### A crystal with the wanted elastic constant C44 among crystals that contain zirconium

Here is how I searched 13 crystals that contain zirconium for an elastic constant C44 of 70.0 GPa, within 3.0 GPa. The runs used SevenNet-l3i5+D3(BJ) in SevenNet 0.13.0, one candidate at a time. From earlier calculations, the candidates have the following mean nearest-neighbour distances.

```
candidate     structure  mean nearest-neighbour distance (Å)
Ba2ZrSnO6        P4/mmm                                2.259
BaZrO3           I4/mcm                                2.271
Zr2SiGeO8         I-4m2                                1.771
ZrGeO4         I4_1/amd                                1.823
ZrO2           P4_2/nmc                                2.095
ZrZnO3              R3c                                2.021
ZrHfSn2Se2S6       P3m1                                2.588
ZrHfSiGeO8          I-4                                1.794
Zr2GeO6           P-3m1                                2.111
Zr4HfO10         I4/mmm                                2.209
Zr2BrN2Cl           R3m                                2.373
Ba2Zr2Ti3O12        R-3                                2.013
ZrHfGe2O8           I-4                                1.846
```

Earlier results for crystals that contain zirconium show that those with a larger mean nearest-neighbour distance mostly have a lower elastic constant C44. I used that to pick the next candidate.

First up was ZrZnO3. The result was 58.1 GPa.

That falls short. A crystal with a smaller mean nearest-neighbour distance should help, so I ran Ba2Zr2Ti3O12, whose mean nearest-neighbour distance is 2.013 Å. It gave 56.0 GPa.

That didn't follow the rule. The result for Ba2Zr2Ti3O12 moved away from the target, so more than mean nearest-neighbour distance matters here. I kept going. Since the result falls short of the target, the next candidate has a smaller mean nearest-neighbour distance. We take ZrHfGe2O8 (1.846 Å) and find 72.0 GPa.

That matches 70.0 GPa within the tolerance. This is the one. It took three runs.